## Screening crystals of space group P3m1 that contain selenium for a target lattice parameter a

The question is which of 12 crystals of space group P3m1 that contain selenium has a lattice parameter a of 4.52 Å, within 0.02 Å. The lattice parameter a is calculated for one candidate at a time, with rSCAN in GPAW 26.7.0. The mean atomic mass of all candidates is already available. It is listed below.

```
candidate  mean atomic mass (u)
CdPbSe2                   119.4
Zn2SeS                     60.4
Zn3TeSeS                   72.5
Ni2SeS                     57.1
Hg3TeSeS                  140.1
Zn3Te2Se                   88.4
Mn2SeS                     55.2
MgZn2Se3                   65.3
Cd3Te2Se                  111.9
ZnCdSe2                    83.9
Cd2TeSe                   107.8
MgZnSe2                    61.9
```

Earlier results for crystals of space group P3m1 that contain selenium show a pattern. Those with a higher mean atomic mass mostly have a larger lattice parameter a. This guides our choice among them. Mn2SeS is the first candidate. It gives a lattice parameter a of 4.10 Å. The value lies below the target. So the next candidate should have a higher mean atomic mass. We take Cd2TeSe, whose mean atomic mass is 107.8 u. The result is 4.48 Å. A linear estimate from the last two results points to a mean atomic mass of about 113.3 u. The closest remaining candidate is Cd3Te2Se, with 111.9 u. Its result is 4.53 Å. The result lies within the tolerance. So this is the crystal sought.